We search for the biaxial strain in the (001) plane that sets the minimum direct gap of W3MoO12 (Pmm2) to 0.250 eV within 0.007 eV. Each run uses PBEsol in GPAW. Calculations are available only at -4.5, -3, -1.5 and 0 %.

Our first run uses 0 % and returns 0.304 eV. A value that is too high results from the first, extreme setting. Only the settings on one side stay in play. −1.5 % follows and gives 0.297 eV. We are moving in the right direction. The step was too small, so we try −3 %. The result is 0.248 eV. This is within the tolerance, so no further run is needed.